**The thickness of a film with (111) faces at which Ni3Pt (Cu3Au type) reaches a chosen mean nearest-neighbour distance**

The task is to find the thickness of a film with (111) faces at which the mean nearest-neighbour distance of Ni3Pt (Cu3Au type) reaches 2.514 Å, within 0.002 Å. We answer it with PBE calculations in the unnamed plane-wave code. Calculations are available only at 4.2, 6.3, 8.4 and 10.6 Å, so the answer has to be chosen from among these settings.

The search opens with a run at 6.3 Å, which gives 2.540 Å.

The value is above the target, but one run alone does not show the direction, so we try 10.6 Å next and obtain 2.547 Å.

The value moved away from the target. A run on the other side, at 4.2 Å, gives 2.513 Å.

Since this lies within the tolerance of the target value, we stop here, having made three runs in total.